# Searching among films that contain hafnium for a crystal with a chosen ionisation energy

Using VASP with r2SCAN, the workflow calculates the ionisation energy of 12 films that contain hafnium one by one until it finds a value of 6.80 eV, within 0.20 eV.

The following table gives the band gap of the candidates, taken from calculations made earlier.

<table>
<tr><th>candidate</th><th>crystal structure</th><th>film</th><th>band gap (eV)</th></tr>
<tr><td>BaHfAs2(11-20)</td><td>R-3m</td><td>8.0 Å</td><td>0.530</td></tr>
<tr><td>Hf2N2O(001)</td><td>C2/c</td><td>4.8 Å</td><td>0.745</td></tr>
<tr><td>HfTiO4(010)</td><td>P2_12_12</td><td>7.6 Å</td><td>2.977</td></tr>
<tr><td>Y2HfO5(001)</td><td>Cmcm</td><td>10.8 Å</td><td>3.669</td></tr>
<tr><td>HfSiSe(100)</td><td>P4/nmm</td><td>7.2 Å</td><td>0.154</td></tr>
<tr><td>HfSiO4(110)</td><td>I4_1/amd</td><td>9.3 Å</td><td>5.101</td></tr>
<tr><td>MgHfIn2O6(11-20)</td><td>P-3m1</td><td>7.0 Å</td><td>2.329</td></tr>
<tr><td>Na2HfZnO4(010)</td><td>C2/m</td><td>4.7 Å</td><td>1.574</td></tr>
<tr><td>ZrHfS4(100)</td><td>I-4m2</td><td>7.6 Å</td><td>1.070</td></tr>
<tr><td>ZrHfSe4(11-20)</td><td>R-3m</td><td>4.9 Å</td><td>0.159</td></tr>
<tr><td>HfSi2C3(110)</td><td>Cmc2_1</td><td>5.0 Å</td><td>1.340</td></tr>
<tr><td>ZrHfO4(100)</td><td>Cmmm</td><td>6.8 Å</td><td>4.574</td></tr>
</table>

In earlier results for films that contain hafnium, crystals whose band gap is larger mostly have an ionisation energy that is higher, which serves as a guide for the selection.

Starting the search, MgHfIn2O6(11-20) is calculated first and gives 6.04 eV.

This is too low, so the next candidate should have a larger band gap. The choice is HfTiO4(010), whose band gap is 2.977 eV, and it gives 6.78 eV.

The calculation for HfTiO4(010) gives 6.78 eV, which meets the target. In total, two runs were needed.